Tuning the in-plane stress of AlCo2CuO4 (C2/m) by biaxial strain in the (001) plane

This entry seeks the biaxial strain in the (001) plane at which AlCo2CuO4 (C2/m) has an in-plane stress of -5.422 GPa. A deviation of 0.500 GPa is accepted. The runs use PET-OMAD-S in UPET. Only the settings -1.5, -0.75, +0.75 and +1.5 % are available for runs.

Run one is at +0.75 %. It gives 2.708 GPa. It is known that more stretching needs more tensile stress. The value reached so far is too high. The next run therefore uses -1.5 %. Its result is -5.592 GPa. The tolerance is met. The search is complete after two runs.